Selecting a crystal from crystals that contain tellurium by its electronic permittivity

The aim is to find, among 17 crystals that contain tellurium, a crystal with an electronic permittivity of 6.20, accepted within 0.20. Each candidate is calculated separately with PBEsol, using VASP. The following table gives the minimum direct gap of the candidates, as obtained in earlier calculations.

\begin{tabular}{lr}
\hline
candidate & minimum direct gap (eV) \\
\hline
Ba3Te2Se (P-6m2) & 1.96 \\
SrCa2Te3 (P-3m1) & 2.39 \\
Y2TeO2 (I4/mmm) & 2.22 \\
CaAl2Te4 (P-42m) & 1.41 \\
Mg4TeS3 (Cm) & 1.85 \\
Ca4Te3Se (P-4m2) & 2.34 \\
SrPtTeO6 (P312) & 2.34 \\
Be4Te3Se (P-4m2) & 1.73 \\
Mg4Te2SeS (Pm) & 1.56 \\
NaLaTe2 (R-3m) & 2.08 \\
K3NaTe2O8 (P-3m1) & 2.47 \\
MgZn4Te5 (I-4m2) & 1.35 \\
K2TeO3 (P-3) & 3.69 \\
BaTeO3 (P2\_1/m) & 2.52 \\
NaAlTe2 (I-42d) & 2.13 \\
KAlTe2 (I4/mcm) & 1.71 \\
ZnBeTe2 (Pmc2\_1) & 1.85 \\
\hline
\end{tabular}

Among crystals that contain tellurium, a larger minimum direct gap has mostly gone with a lower electronic permittivity in earlier results. This trend guides the choice of candidates. The first crystal to be calculated is Mg4Te2SeS, and the result is 5.21. To bring the value up, the next candidate should have a smaller minimum direct gap. The choice is MgZn4Te5, at 1.35 eV, which gives 8.28. The last two results, joined by a straight line, meet the target at a minimum direct gap of about 1.49 eV. Of the remaining crystals, CaAl2Te4 (1.41 eV) is closest. It gives 6.25. This value matches 6.20 within the tolerance, so this crystal is the one that was looked for.